## ZrCo6SiGe5 (P6mm): finding the biaxial strain in the (0001) plane that gives a chosen mean nearest-neighbour distance

The question is which biaxial strain in the (0001) plane gives ZrCo6SiGe5 (P6mm) a mean nearest-neighbour distance of 2.4471 Å, to within 0.0009 Å. I answered it with LAK calculations in VASP. Runs are only available at -3, -1.5, 0, +1.5 and +3 %.

Starting at +3 %: 2.4370 Å. Since the starting run used an extreme setting and fell short, everything left lies on one side of it. +1.5 % is next and gives 2.4383 Å. Correct direction, too small a step. Next run at 0 %: 2.4406 Å. A linear estimate from the last two runs points to about -4.2 %, so I ran the nearest setting, -3 %: 2.4489 Å. With the target between the runs at -3 % and 0 %, the next run is at -1.5 %, giving 2.4444 Å. No setting reaches 2.4471 Å within the tolerance. -3 % and -1.5 % are neighbours and bracket it, but both miss. The closest is -3 % with 2.4489 Å, and a straight line between the two results crosses 2.4471 Å at about -2.4 %.